Calculations with PBE+D3(BJ) in VASP were used to determine the biaxial strain in the (0001) plane at which the density of ZrHfSe3S (P3m1) reaches 6.149 g/cm³, within 0.020 g/cm³. No settings other than -1.5, -0.75, 0, +0.75 and +1.5 % were considered in the calculations.

First, a run at 0 % is performed, giving 6.308 g/cm³.
The next run used +1.5 %, which gave 6.161 g/cm³. This setting was chosen on the side indicated by physics, since stretching a crystal usually lowers its density and the preceding value was too high.
The target 6.149 g/cm³ is thereby reached within the tolerance, and no further runs were made.